The volume per atom of SnGeSiC (Pmm2) as we varied the pressure

What we set out to find was the pressure that brought the volume per atom of SnGeSiC (Pmm2) to 17.300 Å³ within 0.100 Å³, using rev-vdW-DF2 calculations in CP2K. Only the settings 0, 4, 8, 12 and 16 GPa are admissible for the calculations.

To begin with we ran at 0 GPa, and the result was 18.781 Å³. Since pressure lowers the volume per atom, and our value was too high, we went to 8 GPa next. It came out at 17.271 Å³.

This result was close enough to the target of 17.300 Å³, and the search ended after two runs. For exactly 17.300 Å³, interpolating between the runs gave a setting of about 7.85 GPa.